### Finding the pressure that gives SiGe5N8 (Pm) its wanted density

For SiGe5N8 (Pm), we search for the pressure that brings the density to 4.92 g/cm³, within 0.03 g/cm³. Each run uses PBE in GPAW 26.7.0. Only the settings 0, 5, 10 and 20 GPa are available for a run, and the search stays within them.

Starting at 0 GPa, we find 4.78 g/cm³. The current result is too low. Since pressure raises the density, the next run moves to 5 GPa, which gives 4.91 g/cm³. The search ends here, since the result matches 4.92 g/cm³ within the tolerance.